### Finding the pressure that gives AlCo (CsCl type) a set lattice parameter a

The lattice parameter a of AlCo (CsCl type) depends on the pressure. We look for the setting that gives 2.778 Å, within 0.003 Å. Each run uses r2SCAN in GPAW. The runs exist for 0, 3, 6 and 12 GPa, and for no other settings.

We start at 0 GPa. The result is 2.829 Å. Our current result is too high. Because pressure usually shortens the lattice parameters, we choose 3 GPa next. That run gives 2.816 Å. The linear estimate from the last two runs is about 11.8 GPa. The nearest setting we can use is 12 GPa. The result is 2.779 Å. This lies within the tolerance of the target, so the search ends.